Which pressure gives V2O5 (Pmmn) a lattice parameter c of 4.21 Å, within 0.01 Å, is determined here by calculations with r2SCAN+D3(BJ)-ATM in the unnamed plane-wave code. Runs could be performed at 0, 0.5, 1 and 2 GPa and at no other settings.

The search begins at 0 GPa, which gives 4.29 Å. The value so far was too high. Since pressure usually shortens the lattice parameters, the next run moved to 1 GPa, which gave 4.21 Å. The result falls within the tolerance, which concluded the search.